The task is to find, among 15 crystals of space group Cmmm, one with a density of 6.67 g/cm³ to within 0.30 g/cm³. I run SevenNet-l3i5 in SevenNet for one candidate after another. For every candidate, the mean atomic mass is known in advance and given below.

```
candidate,mean atomic mass (u)
AlCu2B2,35.14
Mn2GaB2,40.24
SrLi2TaNbO7,40.61
CoNiPdPt,104.78
Al3InN4,31.47
Ba3Ru2SnO9,58.46
Lu3TaO7,74.35
ZnCu3F8,34.00
WMo3,117.92
LiNb2O5,34.09
InCuF4,42.39
NbBiN2Cl2,66.80
La3TaO7,64.52
ZrHf2C3,80.71
TiSnO4,38.43
```

The choice follows what earlier results show for crystals of space group Cmmm, namely that the density tends to rise with the mean atomic mass.

For TiSnO4, the first candidate, the density comes out as 5.46 g/cm³. Too low, so I move to a higher mean atomic mass and pick InCuF4 (42.39 u). The result is 4.81 g/cm³. With InCuF4 the result went the wrong way, which shows that the mean atomic mass is not the only factor. I carry on. Since the value is too low, a crystal with a higher mean atomic mass comes next. That is La3TaO7, at 64.52 u, and it yields 6.87 g/cm³. This is the crystal I was looking for, so the search ends here.